This search covers 8 crystals that contain calcium and looks for a minimum direct gap of 1.383 eV within 0.070 eV, using PBE+SOC as implemented in SIESTA for one candidate after another.

From earlier calculations we already know the volume per atom of every candidate. Here they are:

```json
[
  {"candidate": "CaTe (rock salt)", "volume per atom (Å³)": 32.889},
  {"candidate": "CaSe (rock salt)", "volume per atom (Å³)": 26.560},
  {"candidate": "CaMgAsI (Pmm2)", "volume per atom (Å³)": 37.744},
  {"candidate": "CaCdAsI (Pmm2)", "volume per atom (Å³)": 39.566},
  {"candidate": "CaS (rock salt)", "volume per atom (Å³)": 23.374},
  {"candidate": "CaHgAsI (Pmm2)", "volume per atom (Å³)": 39.991},
  {"candidate": "CsCaF3 (cubic perovskite)", "volume per atom (Å³)": 18.775},
  {"candidate": "CaZnAsI (Pmm2)", "volume per atom (Å³)": 36.048}
]
```

To pick candidates we lean on earlier results for crystals that contain calcium: those with a larger volume per atom mostly have a smaller minimum direct gap.

For CaTe, the first candidate, the minimum direct gap is 2.627 eV. Above target, so we go to CaMgAsI, whose volume per atom is larger at 37.744 Å³. Result: 1.375 eV. The result lies within the tolerance, so this crystal is the one we wanted.